This search looked for the strain along [010] under uniaxial stress that brought the uniaxial stress of MgZnSiO4 (Imma) to 5.704 GPa, within 0.600 GPa, using PBEsol calculations in VASP 6.6.1. No runs were possible at settings other than -2.4, -1.2, +1.2 and +2.4 %.

The search began at +1.2 %, which gave 2.803 GPa. At this point the result was too low. It is known that more stretching needs more tensile stress, so the search moved to +2.4 %. This gave 5.354 GPa. Since this lay within the tolerance, the search was complete.